Which of 10 crystals of space group Immm had a Debye temperature of 245 K, within 20 K? We calculated one candidate after another with PBEsol in GPAW 26.7.0.

Each candidate's mean nearest-neighbour distance, taken from earlier calculations, is given in the table.

```
candidate  mean nearest-neighbour distance (Å)
Ge3Se2S                                 2.7148
KC                                      2.1108
Li9Bi2Sb                                2.8432
Hf2GeSnO8                               1.9755
Cs2PtS2                                 2.8123
Si2GeSnO8                               1.8313
Sn3Se2S                                 2.9082
LuTa2AlO8                               1.9634
ScHfB4                                  2.0358
Li9BiSb2                                2.8252
```

For crystals of space group Immm, a larger mean nearest-neighbour distance had mostly come with a lower Debye temperature in earlier results, so the search followed that trend.

First, Si2GeSnO8 was calculated and gave 789 K. To bring the value down, we picked Sn3Se2S, with a larger mean nearest-neighbour distance of 2.9082 Å, and obtained 261 K. That matched the target of 245 K, so the search stopped after two runs.